### Search for the biaxial strain in the (010) plane that gives LaGdRu4Si4 (Cmmm) a target volume per atom

The question is at which biaxial strain in the (010) plane the volume per atom of LaGdRu4Si4 (Cmmm) reaches 17.429 Å³, within 0.020 Å³. Calculations with MACE-MPA-0 in MACE answer it. Only the settings -0.5, 0, +0.5 and +1 % are available for runs.

The first setting is +0.5 %. It yields 17.636 Å³.

Status: the value is too high. Known relation: stretching a crystal usually gives it more volume. Next setting: −0.5 %. Result: 17.425 Å³. This lies within the tolerance. The search ends after two runs.